### Al3GaSb4 (Pm): finding the right share of Sb replaced by As for a target volume per atom

So for Al3GaSb4 (Pm), we're looking for the share of Sb replaced by As where the volume per atom comes out at 29.47 Å³, within 0.30 Å³. The runs are PET-MAD-S 1.6, done in UPET. The choices are 0, 25, 50, 75 and 100 %. Those are the only settings we can run.

First run: 75 %. Result: 24.48 Å³. That's too low. One run doesn't tell us which way to go. So we try 50 % next. It gives 26.02 Å³.

Right direction, too small a step. Next is 25 %. Result: 27.66 Å³. Good direction. Not enough, though. We push on to 0 % and get 29.39 Å³. That is close enough to 29.47 Å³. The search is done after four runs.